The aim is to find which of 9 crystals of three elements has a Debye temperature of 400 K, within 10 K. The Debye temperature is calculated for one candidate at a time with PET-OMat-S in UPET.

From earlier calculations, the volume per atom of each candidate is known. The values are given in the following table.

```
candidate,volume per atom (Å³)
Ti3NbN4 (P4/mmm),10.024
SrCu2S2 (I4/mmm),17.971
CoNi2Pt (Cmmm),12.229
CsPbCl3 (cubic perovskite),37.711
Li2GeTe3 (Imm2),31.053
AlInAs2 (Pmn2_1),26.334
Fe2Ni2Pt (I4mm),12.297
Hg3Te2Se (Imm2),34.824
Al6Cu2Ru (P-3m1),16.414
```

Among crystals of three elements, a larger volume per atom has mostly gone together with a lower Debye temperature in earlier results, and the choice was made accordingly.

For the first candidate, Al6Cu2Ru, the result is 376 K.

Too low a value calls for a smaller volume per atom. The next candidate, CoNi2Pt with 12.229 Å³, gives 399 K.

With this result the search is complete: this crystal is the one required.